### Films with (11-20) faces: crystal with a given surface energy

Target: a surface energy of 0.97 J/m² within 0.07 J/m². Candidates: 13 films with (11-20) faces. Calculations: r2SCAN, the unnamed code, one at a time. Mean nearest-neighbour distance of the candidates, from earlier calculations:

| candidate | crystal structure | film | mean nearest-neighbour distance (Å) |
|---|---|---|---|
| Hg2SeS(11-20) | P3m1 | 4.2 Å | 2.488 |
| MgZn2P2(11-20) | P-3m1 | 5.9 Å | 2.434 |
| Zn4CdTeSe4(11-20) | R3m | 8.2 Å | 2.453 |
| CsIBr2(11-20) | R-3m | 9.6 Å | 2.977 |
| LaCo2Ge(11-20) | R-3m | 4.0 Å | 2.289 |
| TiWPC(11-20) | R3m | 4.7 Å | 2.189 |
| Be3CdSeS3(11-20) | R3m | 5.4 Å | 2.138 |
| SrBi2O6(11-20) | P-31m | 5.6 Å | 2.077 |
| Ta2N(11-20) | P-31m | 10.5 Å | 2.115 |
| Ga4BSb2As3(11-20) | R3m | 8.0 Å | 2.386 |
| Ge2Sn3C(11-20) | P3m1 | 8.1 Å | 2.403 |
| MgTe(11-20) | NiAs type | 10.5 Å | 2.860 |
| Ga3InSb2As2(11-20) | P3m1 | 6.4 Å | 2.524 |

In earlier results for films with (11-20) faces, the surface energy is mostly lower where the mean nearest-neighbour distance is larger. This is used to select among the candidates.

1. Run 1, LaCo2Ge(11-20): 1.44 J/m².
2. Too high. Next candidate, larger in mean nearest-neighbour distance: MgZn2P2(11-20) (2.434 Å), with 0.93 J/m².

The result matches the target 0.97 J/m², so this is the crystal looked for. The search stops after two runs.